Selecting from crystals with the Heusler structure that contain gold by Fermi velocity

This search looks through 8 crystals with the Heusler structure that contain gold for a Fermi velocity of 3.94 ×10⁵ m/s, within 0.20 ×10⁵ m/s. I ran PBEsol calculations in CP2K for one candidate after another. For every candidate, the mean atomic mass was known beforehand. It is listed below.

```
candidate  mean atomic mass (u)
TiAlAu2                   117.2
ScAlAu2                   116.5
Ni2AuSn                   108.3
AuHgPd2                   152.6
Sc2AgAu                    98.7
ZrCu2Au                   103.8
AgAuPb2                   179.8
TiInAu2                   139.2
```

I guide the choice by a trend seen in earlier results for crystals with the Heusler structure that contain gold: those with a higher mean atomic mass mostly have a higher Fermi velocity.

Starting candidate: TiAlAu2, result 4.28 ×10⁵ m/s. To bring the value down, I picked Ni2AuSn, with a lower mean atomic mass (108.3 u), and got 6.63 ×10⁵ m/s. Contrary to the rule of thumb, Ni2AuSn lies further from the target. The mean atomic mass is evidently not all that counts, and I went on with further candidates. Since the value exceeds the target, I took Sc2AgAu, whose mean atomic mass is lower at 98.7 u. The result was 4.13 ×10⁵ m/s. This crystal is the one I was looking for.